A crystal with a target mean nearest-neighbour distance among crystals that contain niobium

A mean nearest-neighbour distance of 2.485 Å, within 0.020 Å, is the target. The 13 candidates are crystals that contain niobium, and each is calculated individually with r2SCAN+rVV10 in VASP. The following table lists the mean atomic mass, which is known for every candidate.

```
candidate          structure  mean atomic mass (u)
Nb3AlPtMo3              Pmm2                    99
BaNbO3      cubic perovskite                    56
Nb2PdS6                 C2/m                    54
NbO2                  rutile                    42
TaNb3P4                   C2                    73
Nb2Ag                   Fmmm                    98
NbPtSe2S2               P3m1                    85
NbS2                P6_3/mmc                    52
NbW3Se8                 Pmm2                   106
Ta2Nb2MoC5              R-3m                    70
NbWMo2Se8              P-6m2                    92
TaNb2VN4                Pmm2                    59
NbW2MoSe8              P-6m2                    99
```

Earlier results for crystals that contain niobium point to a relation between mean atomic mass and mean nearest-neighbour distance. A higher mean atomic mass mostly comes with a larger mean nearest-neighbour distance. The search is guided by this relation. The search starts with NbW2MoSe8, which gives 2.550 Å. Since the result is too high, NbWMo2Se8 is chosen next for its lower mean atomic mass of 92 u. It yields 2.549 Å. Since the result lies above the target, a crystal with a lower mean atomic mass is taken next: NbPtSe2S2, at 85 u, which gives 2.486 Å. The target was 2.485 Å, and this result lies within the tolerance. This crystal is therefore the one that was sought.